### Screening crystals that contain silicon for a target longitudinal speed of sound

Which of 14 crystals that contain silicon has a longitudinal speed of sound of 7.55 km/s, within 0.20 km/s? The longitudinal speed of sound is calculated for one candidate at a time, with PET-OMAD-S in UPET. For each candidate, the known mean atomic mass is shown in the table.

| candidate | mean atomic mass (u) |
|---|---|
| Co3NiSi8 (Pm-3m) | 38 |
| SiS2 (I-42d) | 31 |
| Si7Ge8Sn (P-4m2) | 56 |
| Si9C (R3m) | 26 |
| TiTa2MoSi4 (Pmm2) | 77 |
| Si7C (Amm2) | 26 |
| Si5Sn3 (Pmm2) | 62 |
| Nb2SiAs (P6_3/mmc) | 72 |
| HfPtSi (half-Heusler) | 134 |
| HfWSi (Ima2) | 130 |
| SiGe (R-3m) | 50 |
| HfTi3Si8 (Pmm2) | 46 |
| Cu2HgSiTe4 (I-42m) | 108 |
| ZrSi (NiAs type) | 60 |

Earlier results for crystals that contain silicon show a trend. Those with a higher mean atomic mass mostly have a lower longitudinal speed of sound. We use this to guide the choice. The search begins with TiTa2MoSi4. Its longitudinal speed of sound is 5.39 km/s. This is too low, so the next candidate has a lower mean atomic mass: Si9C, with 26 u. It gives 8.29 km/s. A linear estimate from the last two results gives a mean atomic mass of about 39 u. The closest remaining candidate is Co3NiSi8, at 38 u. It gives 7.59 km/s. The result is close enough to the target of 7.55 km/s. This crystal is the answer, found after three runs.